The question addressed here is which pressure gives VGaTe4 (P2/m) a maximum atomic spin moment of -0.004 μB, to within 0.010 μB. Runs are carried out with LDA in VASP. The geometries used here are not relaxed with the same method as the properties. They come from an earlier relaxation with PBE+D3(BJ). Runs may be carried out at 0, 1, 2 and 3 GPa, and at no other settings.

The search begins at 1 GPa, where the value is 0.178 μB.
That is too high, but which way to go is not yet known from one run. A trial at 3 GPa gives 0.242 μB.
The change was in the wrong direction. A run on the opposite side, at 0 GPa, gives 0.000 μB.
With this the target of -0.004 μB is met to within tolerance, and no further runs are needed.